The biaxial strain in the (110) plane at which the in-plane stress of C (Ia-3) reaches 21.7 GPa within 2.0 GPa is sought. It is determined by SevenNet-l3i5+D3(BJ) calculations with SevenNet 0.13.0. Runs are restricted to -2.4, -1.2, +1.2 and +2.4 %, and no other settings can be used.

A first run is made at −2.4 %, giving −19.8 GPa. It is known that more stretching needs more tensile stress. With the current value too low, −1.2 % was therefore chosen next, and −9.7 GPa was obtained.

The linear estimate based on the last two runs is +2.5 %. Taking the nearest available setting, +2.4 %, yields 20.5 GPa. Since the target is reached within the tolerance, the search is complete.

The table below gives every run described above, in the sequence in which the runs were carried out.

| strain (%) | in-plane stress (GPa) |
|---|---|
| −2.4 | −19.8 |
| −1.2 | −9.7 |
| 2.4 | 20.5 |